### Finding the biaxial strain in the (001) plane that gives Pb3TeSe2 (C2/m) the wanted mean nearest-neighbour distance

This entry tracks the search for the biaxial strain in the (001) plane that brings the mean nearest-neighbour distance of Pb3TeSe2 (C2/m) to 3.0448 Å, within 0.0020 Å, using LDA calculations in the unnamed code. We only have calculations at -1, 0, +1 and +2 %, so those are the settings to choose from.

A first calculation at 0 % comes out at 3.0347 Å. So far the result is too low. We know that stretching a crystal usually moves its atoms apart, so the search moves to +2 %. That run gives 3.0542 Å. A straight line through the last two runs reaches the target at about +1.0 %. The nearest available setting is +1 %, which gives 3.0457 Å. That is within the tolerance, so the search stops here.

All runs mentioned so far are collected below, in the order they were carried out.

```
strain (%),mean nearest-neighbour distance (Å)
0,3.0347
2,3.0542
1,3.0457
```